Among 13 films with (010) faces, the crystal with an ionisation energy of 7.235 eV, within 0.100 eV, was searched for by calculating candidates individually with PBEsol in VASP. Prior to these calculations, all structures were relaxed with PBE. Values of band gap for each candidate, taken from earlier calculations, are listed below.

```
candidate       crystal structure             film  band gap (eV)
Ge3TeSeS(010)                  Cm            6.0 Å          0.649
TiO2(010)                    Pnma            3.8 Å          3.512
P2Te3(010)                   Pnma            3.8 Å          1.182
SnSiO4(010)                  Cmmm           16.3 Å          1.323
HfSnO4(010)                  Cmmm           13.8 Å          1.630
BeCd2Se2S(010)               Imm2            6.1 Å          1.318
SiGeN2O(010)                   Cc            8.5 Å          2.219
Si2P2O(010)                Cmc2_1           12.7 Å          0.982
ZnWO4(010)                   P2/c           11.6 Å          2.872
Ga2S3(010)                     Cc           13.1 Å          1.663
MgV2O6(010)                  C2/m            6.9 Å          2.789
SiGe(010)                    Imm2  5.9 Å, H-capped          1.474
Al4SbAsP2(010)                 Cm            6.1 Å          0.179
```

Among films with (010) faces, earlier results show that a larger band gap generally goes with a higher ionisation energy. This trend guided the choice of candidates.

The first candidate, P2Te3(010), gave an ionisation energy of 5.032 eV.

To raise the value, a candidate with a larger band gap was selected. ZnWO4(010), with 2.872 eV, gave 7.269 eV.

This crystal thus satisfies the target of 7.235 eV and concludes the search.